## Finding the biaxial strain in the (010) plane that gives GaSiGeO6 (P2) a target strain normal to the plane

We ask at which biaxial strain in the (010) plane the strain normal to the plane of GaSiGeO6 (P2) reaches 0.95 %, within 0.20 %. We answer this with LDA calculations in VASP. Calculations are available only at -1.5, -0.75, +0.75 and +1.5 %.

The first run, at +1.5 %, gives -2.19 %. The current result is too low. It is known that a crystal that is stretched in a plane usually gets thinner across it. This points to -0.75 %, which yields 1.07 %. With this result inside the tolerance, the search stops.